Among 11 crystals that contain lutetium, a crystal with a Grüneisen parameter of 1.84 (tolerance 0.03) was sought. Each candidate was calculated in turn with PBEsol in VASP 6.6.1.

The Debye temperature of each candidate was already known from earlier calculations and is listed below.

\begin{tabular}{lrr}
\hline
candidate & structure & elastic Debye temperature (K) \\
\hline
LuTlS2 & R-3m & 231.99 \\
KLuS2 & R-3m & 296.33 \\
LuAu2 & I4/mmm & 217.06 \\
LuCo3B2 & P6/mmm & 563.17 \\
LuBS3 & R-3c & 303.16 \\
LuTiH4 & P4/mmm & 461.35 \\
LuScP2O8 & I-4m2 & 576.58 \\
LuY3Pt4Sb4 & P-43m & 267.16 \\
LuCuS2 & P3m1 & 301.76 \\
Lu3YNi4Sb4 & P-43m & 325.27 \\
LuYNi2Sb2 & P-4m2 & 333.32 \\
\hline
\end{tabular}

For crystals that contain lutetium, earlier results indicated that the Grüneisen parameter was mostly smaller where the Debye temperature was higher. The search made use of this.

The search started with LuYNi2Sb2, which gave 1.66.

The value was below the target. KLuS2 followed, with a lower Debye temperature of 296.33 K, and yielded 1.34.

The result for KLuS2 moved away from the target, contrary to the rule of thumb, so the Debye temperature was not all that counted. The search continued. With the result too low, the search moved to a lower Debye temperature: LuAu2 (217.06 K), which gave 2.20.

A straight line through the last two results put the target at a Debye temperature of about 250.24 K. Of the remaining candidates, LuY3Pt4Sb4 came nearest (267.16 K) and gave 1.82.

The result met the target of 1.84 within the tolerance, so this was the crystal being sought.